At which strain along [100] under uniaxial stress does the mean nearest-neighbour distance of RuWN (P4/nmm) equal 2.3118 Å, within 0.0003 Å? r2SCAN calculations in VASP are used to answer this. Runs are available at -2.4, -1.2, 0, +1.2 and +2.4 % and at no intermediate or further settings.

A first run at 0 % results in 2.3062 Å. So far the result is too low. From physics, stretching a crystal usually moves its atoms apart. Accordingly, +2.4 % was run next, and it gave 2.3127 Å. With the target between the results at 0 % and +2.4 %, a run at +1.2 % is made next and gives 2.3112 Å. No available setting meets the target. The neighbouring settings +1.2 % and +2.4 % give results on either side of 2.3118 Å, both outside the tolerance. +1.2 % comes closest with 2.3112 Å, and linear interpolation places the target at about +1.7 %.

The following table gives every run described above, in the order performed.

```
strain (%)  mean nearest-neighbour distance (Å)
0                                        2.3062
2.4                                      2.3127
1.2                                      2.3112
```